## A screen of crystals that contain tin for a chosen minimum direct gap

Among 13 crystals that contain tin, the workflow searches for one with a minimum direct gap of 0.497 eV within 0.100 eV. The minimum direct gap is obtained from PBE calculations in Quantum ESPRESSO, one candidate at a time. Earlier calculations provide the volume per atom for every candidate, as shown in the following table.

```
candidate          structure  volume per atom (Å³)
Ti3Sn3N8                 P-6                15.592
TiSnO4                  Pnc2                11.483
BaSrHfSnO6              Pmmm                14.377
GeSn3O8                 Cmmm                11.847
Rb2SnF6                P-3m1                18.332
SnSiO4                I4_1md                10.345
SnPbTe2                 Pmm2                34.397
SnPbTe2                 R-3m                34.036
Si3Ge4Sn               P-43m                23.764
Ca2ZrSnO6               Amm2                14.918
Cs2SnPbCl6            P4/mmm                36.672
Hf2NiPtSn2               R3m                20.545
RbSnI3      cubic perovskite                49.600
```

In earlier results for crystals that contain tin, the minimum direct gap mostly falls as the volume per atom rises, so that a larger volume per atom goes with a smaller minimum direct gap. The candidates are chosen accordingly.

Starting with Cs2SnPbCl6, the calculated minimum direct gap is 1.459 eV.

The result is above the target. The search therefore moves to a crystal with a larger volume per atom, RbSnI3 (49.600 Å³), which gives 0.465 eV.

This crystal is the one that was looked for, so the search ends here.